Dependence of the density of ZrSe2 (CdI2 type) on biaxial strain in the (0001) plane

This section determines, by PBE+D3(BJ) calculations in GPAW, the biaxial strain in the (0001) plane for which the density of ZrSe2 (CdI2 type) is 5.554 g/cm³, within 0.020 g/cm³. Results may be obtained at 0, +1, +2 and +3 %, but not at intermediate or other settings.

The first run, at +3 %, gives 5.440 g/cm³.

At this stage the result was too low. It is known that stretching a crystal usually lowers its density. Accordingly, the search moved to +2 %, where the calculated value was 5.522 g/cm³.

The next run continues in the same direction, to +1 %, as the last step did not go far enough. It gives 5.608 g/cm³.

For +2 % the result was 5.522 g/cm³, the closest obtained to the target of 5.554 g/cm³. It nevertheless lies outside the tolerance, as does the result for the other neighbouring setting, and no setting between +1 % and +2 % is available. Linear interpolation between them gives about +1.6 %.